### Search over the biaxial strain in the (0001) plane for a target density of Li2TaNbS6 (R3)

The aim is a density of 4.275 g/cm³ for Li2TaNbS6 (R3), within 0.010 g/cm³. The biaxial strain in the (0001) plane required is searched for with PET-MAD-S 1.6 in UPET 0.3.1. Calculations are available for -2, -1, 0, +1 and +2 % only.

At +1 %, the first run yields 4.103 g/cm³.

So far the value is too low. -1 % is tried next, since stretching a crystal usually lowers its density. It gives 4.216 g/cm³.

From the last two runs, a straight line suggests about -2.0 %. The closest setting available is -2 %, which yields 4.274 g/cm³.

The target of 4.275 g/cm³ is met at -2 %, with 4.274 g/cm³, after three runs.